The volume per atom of Zn4CdS5 (P3m1) depends on the biaxial strain in the (0001) plane, and SevenNet-l3i5+D3(BJ) runs in SevenNet 0.13.0 are used to find where it reaches 20.56 Å³, within 0.05 Å³. Runs are available only at the following settings: -2, -1, 0, +1 and +2 %.

At -1 %, the first run yields 20.32 Å³.

It is known that stretching a crystal usually gives it more volume. As the value so far is too low, 0 % is the appropriate next setting. It yields 20.58 Å³.

That lies within the tolerance, which ends the search.

By interpolation, the setting for exactly 20.56 Å³ is about -0.08 %.